To find out at which share of In replaced by Ga the lattice parameter a of ScInN2 (P2/m) equals 5.479 Å to within 0.010 Å, a series of PET-MAD-S 1.6 calculations was run in UPET. Only the settings 0, 33.3, 66.7 and 100 % were available for the runs.

I started with a run at 66.7 %, which gives 5.403 Å. This value is lower than the target, and to find out which way to go a second run was made at 33.3 %, which gives 5.482 Å. This is close enough to the target of 5.479 Å, so the search ended after two runs.